This search looks among 12 crystals of space group I-4 for a lattice parameter a of 6.06 Å within 0.06 Å. Each candidate is calculated in turn with LDA in ABINIT. The table gives the known mean atomic mass of every candidate.

```json
[
  {"candidate": "AlInCu2Te4", "mean atomic mass (u)": 97.41},
  {"candidate": "ZnIn2Te4", "mean atomic mass (u)": 115.06},
  {"candidate": "ZnAlInSe4", "mean atomic mass (u)": 74.72},
  {"candidate": "BAsO4", "mean atomic mass (u)": 24.95},
  {"candidate": "SrW2PbO8", "mean atomic mass (u)": 65.87},
  {"candidate": "CaMo2PbO8", "mean atomic mass (u)": 47.26},
  {"candidate": "Ga2CdS4", "mean atomic mass (u)": 54.30},
  {"candidate": "SrMo2PbO8", "mean atomic mass (u)": 51.23},
  {"candidate": "BPO4", "mean atomic mass (u)": 17.63},
  {"candidate": "Zr2SiGeO8", "mean atomic mass (u)": 34.26},
  {"candidate": "Ba2WMoO8", "mean atomic mass (u)": 56.87},
  {"candidate": "Al2CdS4", "mean atomic mass (u)": 42.09}
]
```

Earlier results for crystals of space group I-4 show that those with a higher mean atomic mass mostly have a larger lattice parameter a. This guides the choice among the candidates. A first calculation on Ga2CdS4 yields 5.43 Å. Since the result is too low, AlInCu2Te4 is chosen next for its higher mean atomic mass of 97.41 u, and it gives 6.03 Å. With this result the crystal that was looked for has been found.